# Matching a given density among crystals of space group P4mm that contain oxygen

Calculations with PBE in VASP 6.6.1 are used to identify, among 11 crystals of space group P4mm that contain oxygen, a crystal with a density of 9.155 g/cm³, within 0.300 g/cm³. Candidates are taken one at a time.

The following table gives the known mean atomic mass of every candidate.

```
candidate	mean atomic mass (u)
Sr4Ta2O	104
TeO	72
MgHf2O	99
Tb4WO	139
KAl3O	27
SrAlO4	30
Ge2BiO2	77
SbTe2O3	71
GeSn3O4	62
Ta2Si2O	87
Cd4Te3O	106
```

Earlier results for crystals of space group P4mm that contain oxygen show that a higher mean atomic mass mostly goes with a higher density. This tendency guided the choice of candidates. Starting with Ge2BiO2, the calculated value is 6.827 g/cm³. The result lies below the target, so Cd4Te3O, whose mean atomic mass is higher at 106 u, is calculated next. It yields 6.351 g/cm³. Contrary to the rule of thumb, Cd4Te3O gives a value further from the target. The mean atomic mass is therefore not the sole factor, and the search goes on. To raise the result, a candidate with a higher mean atomic mass is selected: Tb4WO (139 u), giving 9.362 g/cm³. Its value lies within the tolerance, and it is thus the crystal sought.